I search 10 crystals of space group P-3m1 for a net spin moment per atom of 0.733 μB ± 0.020 μB, calculating one candidate after another with PBE in Quantum ESPRESSO 7.5. I start from the densities of states near the Fermi level of the candidates, which earlier calculations provide:

```
candidate   DOS within 0.2 eV of the Fermi level (states/eV per atom)
Rb2MnAuCl6                                                       0.49
HfCrN2                                                           0.29
Ti2CrCN2                                                         0.30
CoAg                                                             0.59
CoRh                                                             1.33
K2MnAuCl6                                                        0.47
MnNiSb2                                                          0.72
MnCo2RuPb2                                                       0.58
Cs2MnAuCl6                                                       0.54
Ti2CrWN4                                                         0.41
```

I rely on a trend from earlier results for crystals of space group P-3m1: those whose density of states near the Fermi level is higher mostly have a net spin moment per atom that is larger.

I start with CoRh, which gives 0.969 μB.

That is too high, so I turn to a crystal with a lower density of states near the Fermi level: MnNiSb2, at 0.72 states/eV per atom. It gives 0.744 μB.

That puts it within the tolerance of the target, so this is the crystal sought, found after two runs.